### Solving for biaxial strain in the (0001) plane at a prescribed maximum atomic spin moment of MnFe2Ni9 (P-3m1)

The biaxial strain in the (0001) plane is sought at which the maximum atomic spin moment of MnFe2Ni9 (P-3m1) comes to 3.305 μB, within 0.007 μB. The maximum atomic spin moment is calculated with PBE in GPAW 26.7.0. Only the settings 0, +1.5, +3 and +4.5 % are available for calculation.

At 0 %, the first run gives 3.207 μB. Since the first run already sat at an end of the range and came out too low, every remaining candidate lies on one side of it. Next: +3 %. Result: 3.308 μB. That meets the target of 3.305 μB within the tolerance, so no further run is needed.